### Locating a wanted bulk modulus among crystals that contain nitrogen

Among 13 crystals that contain nitrogen, one with a bulk modulus of 81 GPa within 6 GPa is the goal. We compute the bulk modulus candidate by candidate with SevenNet-l3i5 in SevenNet.

The following table reports the volume per atom of each candidate as known from earlier calculations.

| candidate | volume per atom (Å³) |
|---|---|
| Nb4VN5 (I4/m) | 10.6 |
| Zr2MoN3 (Immm) | 11.8 |
| Zr2HfTiN4 (Cm) | 11.6 |
| ScAlN2 (P4/mmm) | 10.2 |
| TiNb5N6 (P-3m1) | 10.8 |
| Mg4Zr2SiGeN8 (P1) | 13.1 |
| Ti2NbCr2N5 (R3m) | 9.5 |
| HfVCN (R3m) | 10.5 |
| Al3GaIn2As3N3 (Cm) | 18.6 |
| ZrHfAlN3 (P3m1) | 10.9 |
| HfTi3N4 (Pm-3m) | 10.2 |
| Ge3Sn3N8 (R-3m) | 12.0 |
| Ti5In2CoN2 (I4/mmm) | 14.2 |

The search draws on a trend among crystals that contain nitrogen: in earlier results, those with a larger volume per atom mostly show a lower bulk modulus.

1. First in line is Ti5In2CoN2, with a calculated bulk modulus of 140 GPa.
2. To bring the result down, the next candidate is Al3GaIn2As3N3, whose volume per atom of 18.6 Å³ is larger. It gives 82 GPa.

With this result, the search has found the crystal it looks for.